This brief looks for the pressure at which Cd3SnTe2S2 (P4/mmm) has a mean nearest-neighbour distance of 2.8532 Å, to within 0.0009 Å. The calculations use r2SCAN and are run with VASP. For reference, the available settings are 0, 0.5, 1 and 2 GPa, and no others.

We begin at 0 GPa, which gives 2.8580 Å. So far the result is too high, and pressure usually brings the atoms closer together. The search therefore continues with 0.5 GPa, and the value becomes 2.8531 Å. This lies within the tolerance, so the search ends after two runs.